Problem: at which strain along [010] under uniaxial stress does the volume per atom of GeSnSe4 (P2_1/c) reach 25.910 Å³, within 0.010 Å³? We answer this with calculations using PBEsol in VASP 6.6.1. The calculations are limited to the settings -0.8, 0, +0.8 and +1.6 %.

We begin at -0.8 %. The result is 25.728 Å³.

We have a value that is too low. It is known that stretching a crystal usually gives it more volume. That points the search toward +0.8 %. With +0.8 % we obtain 25.916 Å³.

This is within the tolerance. The search ends here.

The exact target of 25.910 Å³ would correspond, by interpolation, to about +0.749 %.